Our question concerns TiTaSn2O6 (Pmm2): for which biaxial strain in the (001) plane is its density equal to 7.106 g/cm³, within a tolerance of 0.004 g/cm³? We answer it by calculation, using VASP 6.6.1 with r2SCAN. It should be kept in mind that runs are possible at -1, 0, +1 and +2 % and at no other settings.

At 0 %, the calculated value is 7.115 g/cm³. The current value is too high. From physics we expect the following: stretching a crystal usually lowers its density. Following this, we continue with +1 % and obtain 7.095 g/cm³. This search finds no suitable setting. The target of 7.106 g/cm³ lies between the results of the neighbouring settings 0 % and +1 %, and both are outside the tolerance. The result of 0 %, 7.115 g/cm³, is the closer one. If we draw a straight line between the two results, it reaches the target at about +0.5 %.